### Locating the pressure at which CoNiRuSi6 (P3m1) attains a target volume per atom

This search seeks the pressure for which CoNiRuSi6 (P3m1) has a volume per atom of 13.284 Å³, with a tolerance of 0.020 Å³. Each run is an r2SCAN calculation performed in the unnamed plane-wave code. Within this study, a crystal can be evaluated at 0, 1.5, 3 and 4.5 GPa only.

The initial setting is 0 GPa. This gives 13.395 Å³. So far the value is too high. It is known that pressure lowers the volume per atom. The search therefore moves to 3 GPa, and the result is 13.187 Å³. The last two results, joined by a straight line, point to about 1.6 GPa. Calculation at the nearest available setting, 1.5 GPa, returns 13.289 Å³. The result lies within the tolerance, so the search is concluded.